At which share of As replaced by P does In2SbAs (P3m1) have a density of 5.550 g/cm³, to within 0.020 g/cm³? We address this with PBEsol calculations in VASP 6.6.1. Only the settings 0, 25, 50, 75 and 100 % were available for the runs.

The first run, at 75 %, gives 5.405 g/cm³. The value is too low. A single run cannot show the trend, so we also run at 100 %. That gives 5.321 g/cm³. A linear estimate from the last two points puts the target near 32 %. We run at 25 %, the closest setting available. The result is 5.562 g/cm³. This value meets the target of 5.550 g/cm³ within the tolerance. The search is complete.

The following table repeats each run from the text above in sequence.

```
share replaced (%)  density (g/cm³)
75                            5.405
100                           5.321
25                            5.562
```